The task is to pick out, from 12 crystals with the antifluorite structure, one with a band gap of 3.88 eV within 0.10 eV. The candidates are calculated singly with PBE0 in the unnamed plane-wave code.

The mean atomic mass is already known for every candidate and is listed below.

| candidate | mean atomic mass (u) |
|---|---|
| K2Te | 68.60 |
| Li2Te | 47.16 |
| Li2O | 9.96 |
| Be2C | 10.01 |
| Li2S | 15.31 |
| Sr2C | 62.42 |
| K2Se | 52.39 |
| Na2S | 26.01 |
| Na2O | 20.66 |
| Na2Te | 57.86 |
| K2S | 36.75 |
| Li2Se | 30.95 |

In earlier results for crystals with the antifluorite structure, those with a higher mean atomic mass have tended to show a smaller band gap, and we use that to choose the next candidate.

Starting with Li2O, we get a band gap of 7.39 eV. The value is too high, so we went for Na2Te, which has a higher mean atomic mass of 57.86 u. It gives 3.48 eV. Drawing a straight line through the two latest results, the target should sit at a mean atomic mass of roughly 52.96 u. Among those left, K2Se is nearest at 52.39 u. Its result is 3.69 eV. The straight line through the last two results reaches the target at a mean atomic mass of about 47.44 u, so Li2Te, with 47.16 u, is next. It comes out at 3.84 eV. So this is the crystal we were looking for, and the search ends after four runs.